# Finding a crystal with a wanted electron affinity among sheets that contain tin

Here we look for a crystal with an electron affinity of 5.750 eV, within 0.200 eV, among 12 sheets that contain tin. One candidate at a time is calculated with r2SCAN+D3(BJ) using the unnamed plane-wave code.

The table below collects the band gap for all candidates, known from earlier calculations.

```
candidate             form  band gap (eV)
Sn3Se4S2          2 layers          1.285
ZrSnS4            3 layers          0.511
FeSn2C6N6     single layer          4.196
TiSn3SeS7     single layer          0.817
Hf3SnSe2S6    single layer          0.330
ZnSn2O3           2 layers          1.872
MgSn2O3           2 layers          0.622
SnS2              2 layers          1.853
Ga2SnI6           4 layers          2.258
HfSn3S8           3 layers          1.167
BaSnF4            2 layers          3.807
Zr2TiSnN4Cl4  single layer          1.788
```

Here a trend helps: among sheets that contain tin, a larger band gap mostly goes with a smaller electron affinity, according to earlier results. This guides which candidate to try next.

Starting with TiSn3SeS7, the calculation yields 5.957 eV.

The value lies above the target. A crystal with a larger band gap is therefore next: HfSn3S8, whose band gap is 1.167 eV. It gives 5.810 eV.

This is the crystal we were looking for, so the search is finished.